The biaxial strain in the (0001) plane at which PdTe2 (CdI2 type) reaches a chosen density

The task is to find the biaxial strain in the (0001) plane at which the density of PdTe2 (CdI2 type) reaches 7.763 g/cm³, within 0.010 g/cm³. We answer it with MACE-MPA-0 calculations in MACE 0.3.16. Here the available settings are -2, -1, 0, +1 and +2 %, and results exist for no others.

At 0 %, the first run gives a value of 7.877 g/cm³. We know that stretching a crystal usually lowers its density. With the value so far too high, this tells us to continue with +2 %, and that run yields 7.736 g/cm³.

The target falls between what 0 % and +2 % gave, so +1 % comes next and gives 7.805 g/cm³. Although 7.763 g/cm³ falls between the results for the neighbouring settings +1 % and +2 %, neither of them comes within the tolerance, so the search ends without a match. Of the two, +2 % comes closest with 7.736 g/cm³, and interpolating linearly between them puts the target near +1.6 %.

In order of execution, the runs just described are summarised below.

| strain (%) | density (g/cm³) |
|---|---|
| 0 | 7.877 |
| 2 | 7.736 |
| 1 | 7.805 |